The question is at which shear strain ε_xy the energy above the undeformed crystal of MgO (rock salt) comes to 3.5 meV/atom, within 0.3 meV/atom. The runs use LDA in the unnamed code. The available settings are +0.29, +0.86, +1.14, +1.43, +1.71 and +2 %. No other setting can be run.

Start at +2 %. The run gives 6.9 meV/atom. The value so far is too high. Since the energy rises as the crystal is deformed further, the next setting is +1.14 %. It gives 2.3 meV/atom.

The target falls between the runs at +1.14 % and +2 %. The run at +1.71 % lies between them. It gives 5.1 meV/atom. Between +1.14 % and +1.71 % the value crosses the target. A run at +1.43 % follows and gives 3.6 meV/atom. At +1.43 %, the result is 3.6 meV/atom. The target is met after four runs.